The aim is to find the thickness of a film with (0001) faces at which the mean nearest-neighbour distance of Sc2O3 (P-3m1) reaches 2.1029 Å, within 0.0006 Å. This is determined from PBEsol calculations in VASP 6.6.1. No runs can be made at settings other than 5.5, 11.1, 16.6 and 22.2 Å.

Starting at 11.1 Å, the result is 2.1053 Å. A second run at 16.6 Å is needed to establish the direction, since the first value is too high. It gives 2.1026 Å. With this result the target of 2.1029 Å is met within the tolerance, after two runs in total.